# Shear strain between [001] and [010] as a control parameter for the mean nearest-neighbour distance of Al2Ga3Sb3As2 (Imm2)

At which shear strain between [001] and [010] does the mean nearest-neighbour distance of Al2Ga3Sb3As2 (Imm2) reach 2.5250 Å, within 0.0005 Å? This section answers the question with PBEsol calculations in GPAW. Calculations are available only at 0, +1.8, +3.6 and +5.4 %.

The search starts at +3.6 %, where the result is 2.5210 Å. Since the result is too low and its dependence on the setting is not yet known, a second run follows at +1.8 %. It yields 2.5247 Å. This satisfies the tolerance around the target 2.5250 Å, and the search concludes after two runs.